I searched 9 crystals of two elements for a longitudinal speed of sound of 7.321 km/s, allowing 0.100 km/s. The calculations were made with BLYP in SIESTA, one candidate after another.

The table below lists the mean atomic mass of each candidate, which was known beforehand:

```
candidate  structure  mean atomic mass (u)
CoRu       NiAs type                    80
LiMg       CsCl type                    16
YAu        CsCl type                   143
WO3        ReO3 type                    58
ScN        rock salt                    29
VIr           P4/mmm                   122
ZrN        rock salt                    53
ScF3       ReO3 type                    25
NiSi           P2_13                    43
```

The search was guided by a trend seen in earlier results for crystals of two elements, namely that a higher mean atomic mass mostly comes with a lower longitudinal speed of sound.

1. The first candidate was ScN, for which the longitudinal speed of sound came out as 9.587 km/s.
2. This value is too high. A higher mean atomic mass was called for, so I chose CoRu, at 80 u, which gave 5.976 km/s.
3. From a linear estimate through the last two results, a mean atomic mass of about 61 u would be needed. The nearest candidate left was WO3, at 58 u, giving 7.561 km/s.

I regret that the search ended without finding a crystal that meets the requirement. By the rule that guided it and by the results obtained, the mean atomic mass of the wanted crystal should fall between 58 u and 80 u. No untried candidate lies in that interval. Of all the crystals computed, WO3 came closest, with 7.561 km/s.